Here are 10 crystals that contain arsenic. We want one whose band gap comes to 0.8 eV, within 0.1 eV. Candidates are calculated one after another with HSE06@PBE in GPAW. Before these calculations, the structures had already been relaxed with PBE. The mean atomic mass of each candidate is known in advance, as the table shows:

```
candidate              mean atomic mass (u)
Al2GaAs2P (Cm)                        50.75
SrAs2O6 (P-31m)                       37.05
K6InAs3 (P2_1/m)                      57.42
Al2Ga2As3P (Cm)                       56.14
HgAs2O6 (P-31m)                       49.60
AlGa5As2P4 (P3m1)                     54.11
Ca6SbAsN2 (Fm-3m)                     46.52
LiZnAs (half-Heusler)                 49.08
Al5AsP4 (Imm2)                        33.37
CsBa2AsCl2 (P-6m2)                    92.23
```

For crystals that contain arsenic, the mean atomic mass and the band gap tend to move in opposite directions. Earlier results show that a higher mean atomic mass mostly means a smaller band gap. The search follows that hint.

1. The first calculation is for Al2GaAs2P. It yields 2.1 eV.
2. That is too high, so the next candidate should have a higher mean atomic mass. The choice is K6InAs3, whose mean atomic mass is 57.42 u. It gives 0.9 eV.

That result is close enough to the target of 0.8 eV. The search ends with this crystal.